**Among films that contain strontium, a crystal with the wanted band gap**

The task is to find, among 9 films that contain strontium, a crystal with a band gap of 1.65 eV within 0.09 eV. We calculate one candidate after another with r2SCAN, using GPAW.

The following table shows the mean nearest-neighbour distance of the candidates, which earlier calculations provide.

| candidate | crystal structure | film | mean nearest-neighbour distance (Å) |
|---|---|---|---|
| Sr3P4(010) | Fdd2 | 4.3 Å | 2.5857 |
| SrMgSe2(110) | P4/mmm | 14.8 Å | 2.8356 |
| SrGe2(11-20) | CdI2 type | 8.4 Å | 2.7739 |
| SrCaTe2(110) | P4/mmm | 9.7 Å | 3.2206 |
| SrS(110) | rock salt | 12.7 Å | 2.9354 |
| Sr2CuO4(001) | I4/mmm | 12.2 Å | 2.0972 |
| SrTe(001) | rock salt | 13.4 Å | 3.3179 |
| SrC2(110) | I4/mmm | 8.7 Å | 1.7622 |
| SrCaPCl(110) | P4/mmm | 15.2 Å | 2.8775 |

Earlier results for films that contain strontium show that those with a larger mean nearest-neighbour distance mostly have a larger band gap. I use this to guide the choice.

We begin the search with SrTe(001). Its band gap comes out as 2.31 eV.

Because the result is too high, we move to a smaller mean nearest-neighbour distance and choose SrS(110) (2.9354 Å). Its result is 2.59 eV.

The result for SrS(110) moves away from the target, against the rule of thumb, so the mean nearest-neighbour distance is not all that counts. We continue the search. To bring the result down, we look for a crystal with a smaller mean nearest-neighbour distance. Sr3P4(010), at 2.5857 Å, gives 1.63 eV.

The result falls within the tolerance, so this is the crystal the search is after.